# Finding the pressure that gives TiPbSO2 (Amm2) a chosen lattice parameter c

We look for the pressure that gives TiPbSO2 (Amm2) a lattice parameter c of 5.5143 Å, within 0.0080 Å, using revTPSS calculations in VASP. The available runs cover 0, 4, 8 and 12 GPa and nothing in between.

A first run at 0 GPa returns 5.6738 Å.

So far the result is too high, and pressure usually shortens the lattice parameters. That points the search toward 4 GPa, where the value becomes 5.6092 Å.

A straight line through the last two runs reaches the target at about 9.9 GPa. The nearest available setting is 8 GPa, which gives 5.5593 Å.

Treating the change between the last two runs as linear, we expect the target near 11.6 GPa. The run at 12 GPa, the nearest available, gives 5.5177 Å.

This lies close enough to the target to end the search.